We search 9 single layers that contain bromine for an electron affinity of 4.382 eV, within 0.090 eV, calculating one candidate at a time with HSE03 in VASP. Each crystal structure had been relaxed with PBEsol beforehand.

The candidates and their band gaps, as found in earlier calculations, are these:

\begin{tabular}{lr}
\hline
candidate & band gap (eV) \\
\hline
NiSnBr4 & 1.828 \\
TiCdBr3Cl3 & 2.631 \\
TiCdBr5Cl & 2.435 \\
MgZnBrCl3 & 5.364 \\
Mg2Zn2Br7Cl & 4.821 \\
MgZnBr4 & 4.698 \\
MgNiBr3Cl & 3.201 \\
TiCdBrCl5 & 2.870 \\
TiCdBr6 & 2.420 \\
\hline
\end{tabular}

Within single layers that contain bromine, earlier results link a larger band gap to a smaller electron affinity in most cases. This points the search to the next candidate. First comes MgZnBrCl3, whose electron affinity is 2.809 eV. Since the value falls short of the target, MgNiBr3Cl follows, with a smaller band gap of 3.201 eV. It yields 4.145 eV. Based on a straight line through the last two values, the target lies at a band gap of approximately 2.817 eV. The closest candidate not yet calculated is TiCdBrCl5, at 2.870 eV, and its result is 5.348 eV. No crystal meeting the condition was found in three runs. Taken together with the guiding rule, the results narrow the wanted band gap to the interval between 2.870 eV and 3.201 eV. The untried candidates all lie outside it, so the search ends. The closest value obtained was 4.145 eV, for MgNiBr3Cl.